This section describes a search for the biaxial strain in the (0001) plane that brings the band gap of MgZnO2 (R3m) to 3.361 eV, with a tolerance of 0.005 eV. All runs use HSE06@PBE in GPAW 26.7.0. The crystal structures used here had been relaxed beforehand with PBE. Calculations can be performed only at -1.6, -0.8, 0, +0.8 and +1.6 %.

The initial setting is +0.8 %, for which the calculation gives 3.312 eV.

The value obtained so far lies below the target. To determine the direction in which to proceed, a run at +1.6 % is added, and 3.279 eV is obtained.

The last step went in the wrong direction, so the next run is made on the other side, at 0 %. It gives 3.342 eV.

From a linear estimate based on the last two results, the target is expected near −0.48 %. The closest setting that can be used is −0.8 %, where 3.364 eV is obtained.

This result is accepted as within the tolerance, and the search is concluded.